Here we search for the pressure that brings the lattice parameter c of Cs3I2Br (C2/m) to 11.09 Å within 0.05 Å, using PBE+D3(BJ) in CP2K 2026.2. Only 0, 1.5, 3 and 6 GPa can be chosen as settings for a run.

At 1.5 GPa, the starting point, the result is 10.73 Å.

At this point the value is too low. Recall that pressure usually shortens the lattice parameters. Following this, we move to 0 GPa, which gives 11.07 Å. With this, we are within the tolerance of the target, and no further runs are needed.